## MoN (P6_3mc): finding the strain along [0001] under uniaxial stress that gives the wanted density

For MoN (P6_3mc), which strain along [0001] under uniaxial stress gives a density of 9.331 g/cm³? A result within 0.010 g/cm³ counts. We find out with PBEsol in Quantum ESPRESSO 7.5. Only a fixed set of settings can be run: -3, -1.5, 0, +1.5 and +3 %.

At +3 %, the first run gives 9.165 g/cm³. The last value was too low. Since stretching a crystal usually lowers its density, the right move is toward +1.5 %. The result there is 9.221 g/cm³. Draw a straight line through the last two results. It hits the target near -1.4 %. We run at -1.5 %, the closest setting we have, and get 9.327 g/cm³. That is within the tolerance, so the search stops here.